Question: at what pressure is the Fermi velocity of HfN (rock salt) equal to 10.82 ×10⁵ m/s, within 0.03 ×10⁵ m/s? Method: revPBE calculations with FLEUR MaX-R8.1. The crystal structures were relaxed beforehand with another method, PBE. Keep in mind that runs can be done at 0, 5, 10 and 20 GPa and nowhere in between.

Start with 0 GPa: the result is 10.62 ×10⁵ m/s. The first result, taken at an end of the range, was too low. That leaves settings on one side only, so we go on with 5 GPa, which yields 10.80 ×10⁵ m/s. That is close enough to the target of 10.82 ×10⁵ m/s, and we are done after two runs.